### On the biaxial strain in the (111) plane required for a prescribed density of K2NaAlF6 (Fm-3m)

Using the unnamed code at the PBEsol level, we search for the biaxial strain in the (111) plane at which the density of K2NaAlF6 (Fm-3m) equals 3.03 g/cm³ within 0.01 g/cm³. The available runs are restricted to settings of -2.25, -1.5, -0.75 and 0 %.

The search starts at −1.5 % and returns 3.06 g/cm³. The value obtained so far is too high. Since stretching a crystal usually lowers its density, the next run used −0.75 %, which gave 3.03 g/cm³. This value lies within the tolerance, and the search therefore ends after two runs.